## Data on ZrMoSi3Ge (Amm2): mean nearest-neighbour distance versus strain along [100] under uniaxial stress

This section follows a search for the strain along [100] under uniaxial stress that brings the mean nearest-neighbour distance of ZrMoSi3Ge (Amm2) to 2.6583 Å, with a tolerance of 0.0020 Å, based on PET-OMAD-S runs in UPET. Runs are available at -2.25, -1.5, -0.75 and 0 % and at no other settings, which means the setting in question can only be one of these.

The first run, at −2.25 %, gives 2.6438 Å. It is known that stretching a crystal usually moves its atoms apart. With the current value too low, this pointed the search toward −0.75 %, and the run there gave 2.6740 Å. A straight line through the last two runs reaches the target at about −1.53 %, so the nearest available setting, −1.5 %, is taken next and gives 2.6589 Å. Since the value is within the tolerance, the search ends at this run, having used three runs in total.